## Search for the biaxial strain in the (100) plane that gives Lu2AsPO8 (I-4m2) the wanted band gap

Using ABINIT 10.8.3 with PBEsol, a series of runs for Lu2AsPO8 (I-4m2) was made to locate the biaxial strain in the (100) plane that gives a band gap of 3.997 eV to within 0.020 eV. At -1.6, -0.8, 0, +0.8 and +1.6 %, and at no other setting, runs could be performed.

Starting at 0 %, the calculation yields 4.188 eV. Because the value is too high and one point alone gives no direction, the next run is placed at +0.8 %. It yields 4.088 eV.

From a straight line through the two most recent results, the target should be met at roughly +1.53 %. At +1.6 %, the nearest available setting, the result is 3.990 eV. This lies within the tolerance, so the search ends here.